Which of 8 films that contain zirconium has an ionisation energy of 7.131 eV, within 0.100 eV? The ionisation energy is calculated with PBEsol in VASP 6.6.1, one candidate at a time.

Earlier calculations provide these band gaps for the candidates:

```
candidate       crystal structure                    film  band gap (eV)
Zr2SO3(100)                     –  10 Å, S at the surface          1.323
ZrHfS4(010)                P2_1/m                   5.6 Å          0.717
ZrCoBi(110)          half-Heusler                   8.7 Å          0.226
ZrNF(001)                  P2_1/c                   7.9 Å          1.513
ZrSi3O8(100)                 Cmmm                   9.1 Å          1.927
ZrHfO4(010)                    Pc                  10.1 Å          3.443
Ca2ZrSnS6(010)             P2_1/c                  10.5 Å          0.888
ZrSe2(100)                 P2_1/c                  19.2 Å          0.234
```

For films that contain zirconium, earlier results show band gap and ionisation energy mostly rising together. A larger band gap therefore points to a higher ionisation energy.

First calculated is Ca2ZrSnS6(010): 6.050 eV. The value falls short of the target, which points to a larger band gap. ZrNF(001), with 1.513 eV, gives 2.988 eV. The result for ZrNF(001) moved away from the target, against the rule of thumb, so the band gap is not all that counts. The search goes on. Since the result lies below the target, ZrHfO4(010) comes next, with a larger band gap of 3.443 eV. Its value is 7.094 eV. That matches the target of 7.131 eV, so this is the crystal sought. The search ends after three runs.